To determine which of 11 films with (11-20) faces has an ionisation energy of 5.373 eV (tolerance 0.100 eV), successive PBEsol calculations were performed in VASP 6.6.1, one candidate at a time.

The table below gives the band gap of every candidate as known from previous calculations.

```json
[
  {"candidate": "Mg2ZnCdO4(11-20)", "crystal structure": "P3m1", "film": "5.0 Å", "band gap (eV)": 1.8},
  {"candidate": "Mg3ZnS4(11-20)", "crystal structure": "R-3m", "film": "3.6 Å", "band gap (eV)": 3.1},
  {"candidate": "KScO2(11-20)", "crystal structure": "R-3m", "film": "9.6 Å", "band gap (eV)": 2.7},
  {"candidate": "Al2Ga3Sb5(11-20)", "crystal structure": "R3m", "film": "8.7 Å", "band gap (eV)": 0.6},
  {"candidate": "ZnSiP2(11-20)", "crystal structure": "P3m1", "film": "7.5 Å", "band gap (eV)": 0.5},
  {"candidate": "Li2TaNbO6(11-20)", "crystal structure": "R-3", "film": "10.3 Å", "band gap (eV)": 3.1},
  {"candidate": "Zn2CdTe2Se(11-20)", "crystal structure": "P3m1", "film": "8.5 Å", "band gap (eV)": 1.6},
  {"candidate": "Cd2H2BrClO2(11-20)", "crystal structure": "P3m1", "film": "5.5 Å", "band gap (eV)": 2.6},
  {"candidate": "Al2InAs3(11-20)", "crystal structure": "P3m1", "film": "4.1 Å", "band gap (eV)": 1.7},
  {"candidate": "GaN(11-20)", "crystal structure": "R-3m", "film": "6.3 Å", "band gap (eV)": 0.6},
  {"candidate": "Al3AsP2(11-20)", "crystal structure": "P3m1", "film": "3.9 Å", "band gap (eV)": 2.1}
]
```

For films with (11-20) faces, previous calculations indicate that those with a larger band gap mostly also have a higher ionisation energy, and the next candidate was chosen on this basis. The search started with ZnSiP2(11-20), yielding 5.184 eV. Since the value was too low, Al2Ga3Sb5(11-20) was calculated next, its band gap of 0.6 eV being larger. The result was 4.673 eV. Contrary to the rule of thumb, the value for Al2Ga3Sb5(11-20) lies further from the target, so the band gap is not all that matters. The search was continued. To raise the value, a candidate with a larger band gap was selected. Zn2CdTe2Se(11-20), with 1.6 eV, gave 5.379 eV. This crystal thus satisfies the target of 5.373 eV and concludes the search.